The target is a minimum direct gap of 2.150 eV for AlAs (zinc blende), with a tolerance of 0.010 eV. The setting varied is the biaxial strain in the (111) plane. Each run uses PBEsol in PySCF 2.15.1. These calculations start from structures relaxed with r2SCAN. Calculations are available only at -2, -1, 0, +1 and +2 %.

The search starts at -1 %. The result is 2.116 eV.

This value is too low. One run does not show which way to go. A second run is therefore made at +1 %. It gives 1.837 eV.

The last step went the wrong way. The next run is at -2 %, on the other side. It gives 2.146 eV.

The result matches the target of 2.150 eV within the tolerance. No further run is needed.